Share of Se replaced by S as a handle on the density of WSe2 (P6_3/mmc)

Here's a search for the share of Se replaced by S at which WSe2 (P6_3/mmc) has a density of 9.23 g/cm³ (tolerance 0.07 g/cm³). All runs are rev-vdW-DF2, done in VASP 6.6.1. For reference, the setup only allows runs at 0, 12.5, 50, 87.5 and 100 %.

I started at 100 % and got 7.63 g/cm³. That first value was too low, and because it came from the setting at the edge of the range, there's just one direction left to try. 50 % came next and gave 8.42 g/cm³. Still not there, though the change went the right way. The next run, at 0 %, gives 9.18 g/cm³. That sits within the tolerance of the target, so no further runs are needed. Total: three runs.